## Finding the share of O replaced by S that gives TiO2 (rutile) the wanted density

This entry tracks the search for the share of O replaced by S that brings the density of TiO2 (rutile) to 3.3 g/cm³, within 0.1 g/cm³, using PBEsol calculations in VASP 6.6.1. Keep in mind that results exist only at 0, 25, 50, 75 and 100 %.

The search begins at 25 %, with a result of 4.0 g/cm³. That is too high, and one run doesn't show which way to go, so a second run follows at 75 %. It gives 3.6 g/cm³. Still short of the target, though moving the right way. Going on to 100 % gives 3.3 g/cm³. This is close enough to the target of 3.3 g/cm³, and the search ends after three runs.

To keep track, the runs above are listed again in the table, in the same order in which they were made.

```
share replaced (%)  density (g/cm³)
25                              4.0
75                              3.6
100                             3.3
```